Goal: a band gap of 1.057 eV for Ca2In2O5 (Ima2), within 0.007 eV, by adjusting the biaxial strain in the (001) plane. Calculations: PBE, the unnamed code. Runs are possible at -1, -0.5, 0, +0.5 and +1 % and at no other settings.

I started at 0 %, which gives 1.020 eV.

That is too low, and one run does not show which way to go, so I tried -1 %. It gives 1.083 eV.

The linear estimate from the last two points is about -0.59 %. I ran the closest available setting, -0.5 %, and got 1.053 eV.

This meets the target of 1.057 eV within the tolerance, and I stopped after three runs.